Which of the 11 films that contain phosphorus has an electron affinity of 3.81 eV? A result within 0.04 eV is accepted, and the electron affinity is obtained for each candidate separately from WC calculations in SIESTA 5.4.2. All structures used here had been relaxed beforehand, with r2SCAN.

The following values of the band gap are available from earlier calculations.

| candidate | crystal structure | film | band gap (eV) |
|---|---|---|---|
| Al3GaIn2As3P3(010) | Cm | 12.1 Å | 1.1 |
| Ga5As3P2(100) | Imm2 | 3.9 Å | 1.8 |
| In5Sb2AsP2(11-20) | R3m | 6.5 Å | 0.5 |
| ZnIn4P4S(11-20) | R3m | 8.2 Å | 1.4 |
| K4HgP2(11-20) | R-3m | 5.6 Å | 1.1 |
| In5As4P(11-20) | R3m | 8.6 Å | 1.0 |
| ZnSnAsP(010) | Cc | 4.1 Å | 1.1 |
| In3As2P(100) | Imm2 | 6.4 Å | 0.6 |
| In3SbAsP(010) | Cm | 4.4 Å | 1.6 |
| Al3AsPN(11-20) | P3m1 | 7.3 Å | 1.3 |
| In2AsP(11-20) | R3m | 6.3 Å | 0.6 |

The selection is guided by earlier results for films that contain phosphorus, in which a larger band gap mostly accompanies a smaller electron affinity. The first candidate is In2AsP(11-20), and its electron affinity is found to be 4.43 eV. The value lies above the target. A candidate with a larger band gap is therefore needed, and In5As4P(11-20), with 1.0 eV, is calculated, giving 3.93 eV. As the result is too high, Al3GaIn2As3P3(010) is taken next, its band gap of 1.1 eV being larger. The calculation gives 3.97 eV. The rule of thumb is not followed by Al3GaIn2As3P3(010), whose result lies further from the target. Factors other than the band gap must therefore play a part, and the search is continued. Since the result exceeds the target, the next candidate should have a larger band gap. ZnIn4P4S(11-20) is chosen (1.4 eV), and 3.84 eV is obtained. For ZnIn4P4S(11-20), a value of 3.84 eV is found, which meets the target. The search is therefore complete after four runs.